To find a crystal with a density of 5.2 g/cm³, within 0.2 g/cm³, among 11 crystals of space group Pm that contain tellurium, we calculate the density of the candidates one by one, with r2SCAN in the unnamed code.

For every candidate we already have the mean atomic mass, and the table gives it.

| candidate | mean atomic mass (u) |
|---|---|
| Sb4Te4SeS | 110.8 |
| PdPt3TeS3 | 114.4 |
| PtPb3Te2Se2 | 153.7 |
| Mg2Hg2TeSe2S | 95.9 |
| Zn2Hg2TeSe3 | 112.1 |
| Fe2Te3Se | 95.6 |
| PdPt3TeO3 | 108.4 |
| Mg4TeS3 | 40.1 |
| Li2YSbTeSe3 | 73.6 |
| Mg4Te3Se | 69.9 |
| PdPt3TeSe3 | 132.0 |

For crystals of space group Pm that contain tellurium, earlier results suggest that where the mean atomic mass is higher, the density is mostly higher as well. That points us toward the next candidate.

First we calculate PdPt3TeS3 and obtain 9.2 g/cm³.

That is too high, so we turn to a crystal with a lower mean atomic mass: Mg4Te3Se, whose mean atomic mass is 69.9 u. It gives 3.7 g/cm³.

The straight line through the two most recent results meets the target at a mean atomic mass near 82.0 u. So Li2YSbTeSe3 is next, at 73.6 u, and it gives 4.9 g/cm³.

We are below the target, so we move to a higher mean atomic mass and take Fe2Te3Se (95.6 u). The result is 7.9 g/cm³.

After four runs, the search ends without a match. Going by the results so far and the rule we used to guide the search, the crystal we want should have a mean atomic mass between 73.6 u and 95.6 u. None of the untried candidates lies in that interval. The closest result was that of Li2YSbTeSe3, at 4.9 g/cm³.